## Finding the right pressure for a target minimum direct gap of KTlTeCl6 (P4_2/mmc)

Using LDA in VASP, we search for the pressure that gives KTlTeCl6 (P4_2/mmc) a minimum direct gap of 2.278 eV, within a tolerance of 0.010 eV. Only the settings 0, 1.5, 3 and 4.5 GPa can actually be computed here.

At 0 GPa, the first result is 2.385 eV.

We started at the edge of the range and landed too high. From here the search can only go one way, so we try 3 GPa. This gives 2.190 eV.

A straight line through the last two runs reaches the target at about 1.6 GPa. The nearest available setting is 1.5 GPa, and it gives 2.278 eV.

That meets the target, so we stop after three runs.